Here the aim was a longitudinal speed of sound of 6.53 km/s, within 0.10 km/s, among 9 crystals of space group Imm2. Each candidate was calculated in turn at the MACE-MPA-0 level in MACE 0.3.16. The mean nearest-neighbour distance of each candidate, known from earlier calculations, is listed in the following table.

| candidate | mean nearest-neighbour distance (Å) |
|---|---|
| Si5Ge4C | 2.219 |
| Zr3Si3N8 | 1.813 |
| Zr3HfNbN5 | 2.250 |
| Cd3TeSeS | 2.680 |
| ZrHfNbN3 | 2.239 |
| CdHg2Se2S | 2.635 |
| MgZn2TeS2 | 2.454 |
| GaIn2Tl2Sb5 | 2.807 |
| Hf2Ti3C2N3 | 2.165 |

In earlier results for crystals of space group Imm2, those with a larger mean nearest-neighbour distance were mostly found to have a lower longitudinal speed of sound, and the candidates were selected accordingly.

We began with GaIn2Tl2Sb5, whose longitudinal speed of sound comes out as 3.17 km/s.

With the value below the target, we turned to ZrHfNbN3, whose mean nearest-neighbour distance is smaller at 2.239 Å, giving 6.47 km/s.

With this result within the tolerance, the crystal meets the target of 6.53 km/s, and no further candidates were examined.